Among 13 crystals of three elements, a crystal is sought whose minimum direct gap lies within 0.080 eV of 0.600 eV. The minimum direct gap is obtained candidate by candidate from PBE calculations in CP2K. The table below records the volume per atom of the candidates, taken from earlier calculations.

```
candidate         volume per atom (Å³)
YAl2N3 (P3m1)                     13.1
Ga4As3P (P-43m)                   23.2
Sn4SeS7 (R3m)                     25.3
TaCu3S4 (P-43m)                   21.4
YNbO4 (Pmn2_1)                    13.2
AgSbS2 (C2/c)                     24.5
Ca2TeSe (R-3m)                    29.7
SrLiP (P-62m)                     22.8
SnSiO4 (C222_1)                   17.1
MgGeP2 (I-42d)                    22.8
CsPt2Se3 (R-3m)                   30.4
Ba4Sb2O (I4/mmm)                  37.9
NaAg4Br5 (C2/m)                   25.9
```

The choice among the candidates draws on earlier results for crystals of three elements, in which those with a larger volume per atom mostly have a smaller minimum direct gap. The search started from NaAg4Br5, for which the calculated minimum direct gap is 1.251 eV. The last result is too high, so a crystal with a larger volume per atom was taken next: CsPt2Se3, with a volume per atom of 30.4 Å³. It gave 1.027 eV. Because the result is too high, a candidate with a larger volume per atom followed, namely Ba4Sb2O with 37.9 Å³. The calculated value is 0.633 eV. This crystal is therefore the one sought, and the search is concluded after three runs.